At which biaxial strain in the (110) plane does CsAu (CsCl type) have a minimum direct gap of 1.189 eV, within 0.010 eV? To find out, we run WC calculations in PySCF 2.15.1 at several settings. Before these calculations, the structures were relaxed with PBEsol, which is not the method used for the values themselves. Here the available settings are -2.4, -1.2, 0, +1.2 and +2.4 %, and results exist for no others.

At −1.2 %, the first run gives a value of 1.033 eV. Since the result is too low and a single point gives no direction, a second run at +1.2 % is needed. It yields 1.162 eV.

This moved towards the target but fell short, so we go further, to +2.4 %, and obtain 1.187 eV. Since this lies within the tolerance of the target value, we stop here, having made three runs in total.